## Crystals that contain lead: identification of a crystal with a specified bulk modulus

Calculations with PW91 in SIESTA were performed for one candidate at a time, to identify which of 11 crystals that contain lead has a bulk modulus of 59 GPa within 5 GPa. The candidates and their volumes per atom, as obtained in earlier calculations, are as follows.

| candidate | structure | volume per atom (Å³) |
|---|---|---|
| Ba2SnPbO6 | P4/mmm | 15.876 |
| Li2MgPb | P6_3/mmc | 23.418 |
| SnPbO3 | cubic perovskite | 14.327 |
| HfPbO3 | cubic perovskite | 14.352 |
| SrTi2PbO6 | Fm-3m | 12.321 |
| PbTiO3 | cubic perovskite | 12.462 |
| Ge2PbC | P-6m2 | 22.287 |
| PbSe | rock salt | 30.482 |
| Pt3Pb | Cu3Au type | 17.870 |
| Si2PbC3 | P3m1 | 13.245 |
| PbZrO3 | cubic perovskite | 14.643 |

Within crystals that contain lead, earlier results link a larger volume per atom to a lower bulk modulus in most cases. The candidates were chosen on this basis.

1. The calculation for Ba2SnPbO6, taken first, yields 112 GPa.
2. Since the value exceeds the target, Ge2PbC was taken next because of its larger volume per atom of 22.287 Å³. The result is 58 GPa.

This crystal meets the criterion, and the search stops here.